Question: which of 10 crystals of two elements reaches a maximum zone-centre phonon frequency without LO shift of 209 cm⁻¹, within 10 cm⁻¹? I compute candidates one by one using r2SCAN in VASP. I start from the mean nearest-neighbour distances of the candidates, which earlier calculations provide:

| candidate | structure | mean nearest-neighbour distance (Å) |
|---|---|---|
| PtSi | Pnma | 2.4183 |
| TaRh3 | Cu3Au type | 2.7366 |
| SiGe | P-3m1 | 2.3961 |
| ZrS2 | Fd-3m | 2.5712 |
| TaRu | CsCl type | 2.7352 |
| RuSe2 | rutile | 2.4461 |
| In3Ni2 | P-3m1 | 2.6311 |
| NaBr | rock salt | 2.9698 |
| WN | WC type | 2.1888 |
| RhPb | P6/mmm | 2.7899 |

For crystals of two elements, earlier results show mean nearest-neighbour distance and maximum zone-centre phonon frequency without LO shift mostly moving in opposite directions: a larger mean nearest-neighbour distance usually means a lower maximum zone-centre phonon frequency without LO shift. I pick candidates accordingly.

1. The first candidate is PtSi, and its maximum zone-centre phonon frequency without LO shift comes out as 411 cm⁻¹.
2. The result is above the target. Next is RhPb, whose mean nearest-neighbour distance is larger at 2.7899 Å. It gives 218 cm⁻¹.

This is the crystal I was looking for, so the search ends here.